This search looks for the biaxial strain in the (001) plane that brings the density of states near the Fermi level of SrNi2As2 (I4/mmm) to 0.59 states/eV per atom. A deviation of up to 0.01 states/eV per atom is accepted. All runs use PBE in Quantum ESPRESSO. Only the settings -2.4, -1.2, 0, +1.2 and +2.4 % were available for the runs.

Run one is at -1.2 %, with a result of 0.68 states/eV per atom. The value is too high. A single run cannot show the trend, so we also run at 0 %. That gives 0.65 states/eV per atom. A straight line through the last two runs reaches the target at about +2.4 %. The nearest available setting is +2.4 %. It gives 0.56 states/eV per atom. By a linear estimate, the target lies at roughly +1.6 %. The run is made at +1.2 %, the nearest available setting. It returns 0.59 states/eV per atom. The result falls within the tolerance. In total, the search took four runs.

The runs described above are summarised here in the order in which they were performed.

| strain (%) | DOS within 0.2 eV of the Fermi level (states/eV per atom) |
|---|---|
| -1.2 | 0.68 |
| 0 | 0.65 |
| 2.4 | 0.56 |
| 1.2 | 0.59 |